Calculations with PBE in GPAW 26.7.0 are used to find, among 8 films with (100) faces, a crystal with an electron affinity of 3.25 eV, within 0.05 eV. The candidates are treated one at a time. Values of the band gap, obtained in earlier calculations, are available for all candidates and are given below.

| candidate | crystal structure | film | band gap (eV) |
|---|---|---|---|
| Al2B3As5(100) | C2 | 8.2 Å | 0.759 |
| Cd2HgTe2Se(100) | I-4m2 | 9.2 Å | 0.913 |
| InAuAsCl(100) | Pmn2_1 | 4.1 Å | 1.069 |
| NaCuO2(100) | C2/m | 5.7 Å | 0.532 |
| AlGa4Sb5(100) | Imm2 | 4.4 Å | 1.035 |
| HfSiO4(100) | I-4m2 | 7.5 Å | 3.193 |
| Al2InAs2P(100) | Imm2 | 4.1 Å | 1.895 |
| AlGaInAs3(100) | Imm2 | 8.3 Å | 1.052 |

Among films with (100) faces, a larger band gap has generally been found to accompany a smaller electron affinity in earlier results. The selection of candidates is guided accordingly.

For Cd2HgTe2Se(100), the first crystal considered, the electron affinity comes out as 4.32 eV. This value is too high, so a crystal with a larger band gap is considered next: HfSiO4(100), whose band gap is 3.193 eV. It gives 2.77 eV. Since the result falls short of the target, the next candidate is chosen with a smaller band gap. This is Al2InAs2P(100), with a band gap of 1.895 eV, and its calculation yields 3.65 eV. None of the untried candidates has a band gap between 1.895 eV and 3.193 eV, which is the range that the results and the guiding rule indicate for the wanted crystal. The search is therefore closed without a result. The nearest value obtained was 3.65 eV, for Al2InAs2P(100).